This memo describes a search for the strain along [11-20] under uniaxial stress at which Ga2Cd3O6 (R3m) has a transverse strain of 1.2 %, with a tolerance of 0.3 %. The calculations use MACE-MPA-0 in MACE. Only the following settings can be evaluated: -3, -1.5, +1.5 and +3 %.

The first run, at +3 %, gives −1.3 %. With the result too low, the next setting is chosen on the side indicated by physics: a crystal that is stretched in one direction usually shrinks across it. The run at +1.5 % returns −0.6 %.

Drawing a straight line through the two most recent results gives an estimate of about −2.4 %. At −3 %, the nearest setting available, the value is 2.0 %. A linear estimate from the last two runs places the target near −1.6 %. The run is therefore made at −1.5 %, the closest available setting, and gives 0.7 %. No setting is found. The target of 1.2 % falls between the results of −3 % and −1.5 %, which are adjacent settings, and neither is within the tolerance. The result for −1.5 %, 0.7 %, is the closer of the two. Linear interpolation gives about −2.1 % as the setting that would meet the target.